Which of 9 crystals of space group Cm has an effective hole mass of 1.2 mₑ, within 0.1 mₑ? The effective hole mass is calculated with PBEsol in SIESTA, one candidate at a time. Structures were relaxed beforehand with PBE. The candidates and their band gaps, known from earlier runs:

```
candidate   band gap (eV)
SiGe                  0.5
Cs4Sb3As3             0.4
Y4S5O                 1.8
Al3InP4               1.6
Al3Ga4InN8            1.8
AlInB4N6              2.9
Al3BAs4               0.4
RbLaZrHfO6            3.1
Sc3InO6               3.2
```

Within crystals of space group Cm, earlier results suggest that a larger band gap mostly means a larger effective hole mass. Candidates picked with that in mind. First candidate: RbLaZrHfO6, effective hole mass 1.4 mₑ. The value is too high, so the next pick has a smaller band gap. AlInB4N6, with 2.9 eV, gives 1.2 mₑ. This crystal meets the target of 1.2 mₑ. Search ended after two runs.